Which of 10 crystals of space group Fm-3m has a band gap of 1.026 eV, within 0.100 eV? Band gap is calculated for one candidate at a time with r2SCAN in the unnamed code. The table lists the formation energy of every candidate, taken from earlier calculations.

| candidate | formation energy (eV/atom) |
|---|---|
| Sr2NbAlO6 | -3.30 |
| TiTa3 | 0.06 |
| TiCd2SiO6 | -2.26 |
| InPd6Sn | -0.50 |
| Ba2ScRuO6 | -2.77 |
| K2TaVO6 | -2.61 |
| Ba2InOsO6 | -2.22 |
| Ca6AuSiN2 | -0.82 |
| Sr2ZrTiO6 | -3.50 |
| Fe7Cu | 0.11 |

Among crystals of space group Fm-3m, a higher formation energy has mostly gone with a smaller band gap in earlier results, and the search uses this.

1. Candidate 1: TiTa3, result 0.000 eV.
2. The value is too low. Ca6AuSiN2, whose formation energy is lower at -0.82 eV/atom, is calculated next and gives 0.000 eV.
3. This is too low, so a crystal with a lower formation energy is next: TiCd2SiO6, with -2.26 eV/atom. It gives 1.150 eV.
4. Fitting a straight line to the last two points gives a formation energy of about -2.10 eV/atom. Ba2InOsO6, at -2.22 eV/atom, is the nearest match left. It yields 1.035 eV.

The crystal sought has been found, after four runs.